8 crystals of space group P4/nmm are candidates. Target elastic constant C33: 93 GPa, within 8 GPa. Each is calculated in turn with PBE in CP2K. Mean nearest-neighbour distance for each candidate, from earlier calculations:

| candidate | mean nearest-neighbour distance (Å) |
|---|---|
| PdIrGe | 2.457 |
| LaAgBiSb | 3.111 |
| LaHS | 2.655 |
| ZrSiSe | 2.705 |
| WSiAs | 2.579 |
| CdPtPb | 2.876 |
| ZrSeO | 2.449 |
| NaSnSb | 3.115 |

In earlier results for crystals of space group P4/nmm, the elastic constant C33 is mostly lower when the mean nearest-neighbour distance is larger. This is used to pick candidates.

Start with PdIrGe. Its elastic constant C33 is 250 GPa.

The result is too high, so ZrSiSe follows, its mean nearest-neighbour distance larger at 2.705 Å. Result 54 GPa.

By a straight line through the last two points, the target lies near 2.656 Å in mean nearest-neighbour distance. LaHS (2.655 Å) is nearest and gives 90 GPa.

It is within tolerance, so this is the crystal sought.